Step by step: reaching a chosen minimum direct gap in Zr3HfO8 (P-4m2) by changing the biaxial strain in the (001) plane

Our question is simple to state: what biaxial strain in the (001) plane brings the minimum direct gap of Zr3HfO8 (P-4m2) to 4.23 eV, to within 0.02 eV? Calculations with PBE in GPAW will tell us. Before these calculations, the crystal structures had been relaxed with a different method, PBEsol. Runs are available at -2, -1, 0, +1 and +2 % and at no other settings.

To begin, we try 0 %. The result is 4.16 eV.

Since the value is too low and one run gives no direction, we probe at −2 %. This gives 4.30 eV.

Drawing a straight line through the last two results, we expect the target near −1.0 %. We run at −1 %, the closest setting we can use, and get 4.23 eV.

That result is close enough to 4.23 eV, and we can stop.